Here is how I looked for the strain along [11-20] under uniaxial stress that brings the volume per atom of MoSe2 (P6_3/mmc) to 19.54 Å³, within 0.02 Å³. All runs used PBE+D3(BJ) in VASP. The setup allows runs at -1.5, -0.75, 0, +0.75 and +1.5 %, but not at any other setting.

Starting at +1.5 %, the calculation gave 19.92 Å³.

With the current value too high, and given that stretching a crystal usually gives it more volume, the sensible next step was 0 %. It produced 19.74 Å³.

A straight line through the last two runs reaches the target at about -1.67 %. The nearest setting available is -1.5 %, which gave 19.55 Å³.

With that, the target of 19.54 Å³ is met within the tolerance, and the search is done.